For In2SeS (P-6m2), the task is to tune the biaxial strain in the (0001) plane until the mean nearest-neighbour distance is 2.611 Å, within 0.001 Å. Each setting is calculated with PET-MAD-S 1.6+D3(BJ) in UPET. The setup allows runs at 0, +1, +2 and +3 % only, and nothing in between.

The first run, at 0 %, gives 2.582 Å.

Our current value was too low. Physics helps here: stretching a crystal usually moves its atoms apart. That fixes the side of the next setting, +1 %, and the run there gave 2.592 Å.

A linear estimate from the two most recent runs gives about +2.9 %. The nearest available setting is +3 %, which yields 2.611 Å.

This lies close enough to the target value of 2.611 Å, so no further runs are needed.